Calculations with PBEsol in SIESTA were used to find which of 13 crystals that contain silicon has a minimum direct gap of 3.169 eV, within 0.200 eV. We calculated one candidate at a time. The mean atomic mass of each candidate is already known and is listed below.

| candidate | structure | mean atomic mass (u) |
|---|---|---|
| GaCuSiSe4 | I-4 | 68 |
| HfSiO4 | I4_1/amd | 45 |
| Ca2SiSnP4 | I-4 | 44 |
| Si3Ge3N8 | Pm | 30 |
| Si3Ge5 | P-43m | 56 |
| HfSi2GeO8 | I-4m2 | 36 |
| ZnSiN2 | R-3m | 30 |
| SiO2 | P6_422 | 20 |
| ZrSiC2 | R3m | 36 |
| Si3Ge2 | R-3m | 46 |
| Zr3SiO8 | R-3m | 36 |
| LaNbSi2O8 | I-4m2 | 35 |
| CdSiAs2 | I-42d | 73 |

For crystals that contain silicon, earlier results indicate that the minimum direct gap is mostly smaller where the mean atomic mass is higher. The choice of candidates follows this trend.

1. For the first candidate, Ca2SiSnP4, the minimum direct gap came out as 1.646 eV.
2. The last result fell short of the target. We therefore moved to a lower mean atomic mass and calculated Si3Ge3N8 (30 u), obtaining 3.303 eV.

The search ended with Si3Ge3N8, which gave 3.303 eV and met the target of 3.169 eV.